# Thickness of a film with (10-10) faces needed for a chosen surface energy in ZnO (wurtzite)

This search finds the thickness of a film with (10-10) faces for which the surface energy of ZnO (wurtzite) equals 0.837 J/m² within 0.001 J/m². Calculations: PBE, Quantum ESPRESSO. Calculations exist for 5.7, 8.5, 11.4 and 14.2 Å and for no other settings.

Starting at 14.2 Å yields 0.840 J/m².
The first run used an end setting and gave a value that was too high. Only settings on one side remain. The next is 11.4 Å, which gives 0.838 J/m².
That is close enough to 0.837 J/m². The search stops after two runs.